### Matching a desired minimum direct gap across crystals that contain zinc

Which of 14 crystals that contain zinc has a minimum direct gap of 4.41 eV, within 0.10 eV? The minimum direct gap is determined for one candidate at a time with the unnamed plane-wave code using HISS. The structures had been optimised beforehand with r2SCAN, a different method from that of the present calculations.

For all candidates the mean atomic mass is available in advance, as the following table shows.

| candidate | structure | mean atomic mass (u) |
|---|---|---|
| ZnGeO3 | R-3 | 37.20 |
| ZnMoN2 | P6_3/mmc | 47.34 |
| ZnS | R3m | 48.72 |
| ZnO | rock salt | 40.69 |
| ZnCdSe2 | P3m1 | 83.93 |
| Zn2CdHgSe4 | R3m | 94.96 |
| ZnHgSe2 | Pmn2_1 | 105.98 |
| ZnS | P6_3mc | 48.72 |
| ZnS | rock salt | 48.72 |
| ZnPbO3 | R-3 | 64.12 |
| ZnCdTe2 | P3m1 | 108.25 |
| Zn2GaIn3O8 | R-3m | 48.07 |
| ZnSnO3 | R-3 | 46.42 |
| ZnS | P3m1 | 48.72 |

Since earlier results for crystals that contain zinc show that those with a higher mean atomic mass mostly have a smaller minimum direct gap, the mean atomic mass of each candidate offered a guide to where its minimum direct gap would lie.

Beginning with Zn2CdHgSe4, one obtains a minimum direct gap of 1.36 eV. The value lies below the target, which points to a candidate whose mean atomic mass is lower. For ZnO, with 40.69 u, the result is 5.11 eV. The value lies above the target, which points to a candidate whose mean atomic mass is higher. For ZnS (P6_3mc), with 48.72 u, the result is 3.96 eV. The linear estimate points to a mean atomic mass of about 45.58 u, and among the crystals still available ZnSnO3, at 46.42 u, lies closest. It gives 4.47 eV. This crystal is therefore the one that was sought, and the search ended there.